Calculations with PBE, performed with CP2K 2026.2, are used to establish at which biaxial strain in the (11-20) plane the band gap of ZnSiN2 (R3m) comes to 0.28 eV within 0.03 eV. The settings open to calculation are restricted to 0, +1.5, +3 and +4.5 %.

A value of 0.45 eV results from the first run, at +3 %. This value is too high. Since a single run does not show in which direction to proceed, a second run is made at 0 %. It gives 0.78 eV. A straight line drawn through the last two points meets the target at about +4.5 %. The next run is carried out at the nearest available setting, +4.5 %, with the result 0.28 eV. This is within the tolerance, and the search ends.